Target for ZrTiO4 (Cmmm): an effective hole mass of 2.064 mₑ, within 0.010 mₑ. I change the biaxial strain in the (001) plane and calculate each setting with PBEsol in VASP. For this, I am restricted to runs at -0.5, 0, +0.5 and +1 %.

The first run, at 0 %, gives 1.994 mₑ. Too low. With a single point I cannot tell the direction, so I tried −0.5 % as well and got 1.946 mₑ. The linear estimate from the last two runs is about +0.73 %. I used +0.5 %, the closest setting, and got 2.069 mₑ. That matches 2.064 mₑ within tolerance. Done.